# WSe2 (P6_3/mmc): finding the uniaxial strain along z that gives a wanted width of the top valence band

The question is which uniaxial strain along z gives WSe2 (P6_3/mmc) a width of the top valence band of 1.45 eV, within 0.01 eV. It was answered by calculations with PBE+D3(BJ) in the unnamed code. Bear in mind that we can only look at 0, +0.6, +1.2, +1.8, +2.4 and +3 %, since those are the settings for which runs can be done here.

Starting from 0 %, the first result is 1.52 eV.

The first run sat at one end of the available settings and its value came out too high. That leaves only the settings on one side, so the next run uses +1.8 %, which gives 1.45 eV.

That is close enough to the target of 1.45 eV, and the search ends.